Which biaxial strain in the (0001) plane gives ZnSnO3 (R3c) a density of 6.76 g/cm³, within 0.01 g/cm³, is the question here, and calculations with PET-OMAD-S in UPET 0.3.1 settle it. Only the settings 0, +1, +2 and +3 % enter the calculations, so the answer must come from among them.

The first run, at 0 %, gives 6.83 g/cm³.

The value so far is too high. Since stretching a crystal usually lowers its density, the search moves to +2 %, which gives 6.70 g/cm³.

The two most recent runs define a straight line that meets the target at about +1.1 %. The run at +1 %, the nearest available setting, gives 6.76 g/cm³.

The value now falls within the tolerance, which ends the search after three runs.